I looked for a crystal with a volume per atom of 18.59 Å³, within 0.20 Å³, among 8 crystals of space group P4_2/mcm, working through them one at a time with MACE-MPA-0 in MACE. Below is a table of the candidates with their mean atomic mass, known in advance.

| candidate | mean atomic mass (u) |
|---|---|
| LaAl2BiO6 | 49.8 |
| SrHf2PbO6 | 74.8 |
| SrCaRu2O6 | 42.6 |
| Y2O3 | 45.2 |
| Sb2O3 | 58.3 |
| FeGePb | 111.9 |
| BaSrHf2O6 | 67.8 |
| Bi2O3 | 93.2 |

Since earlier results for crystals of space group P4_2/mcm show that a higher mean atomic mass mostly comes with a larger volume per atom, I let this guide the choice. For BaSrHf2O6, the first one I calculated, the result was 14.46 Å³. That is too low, so next I took a crystal with a higher mean atomic mass: FeGePb, whose mean atomic mass is 111.9 u. It gave 18.62 Å³. This is therefore the crystal the search was meant to find, reached after two runs.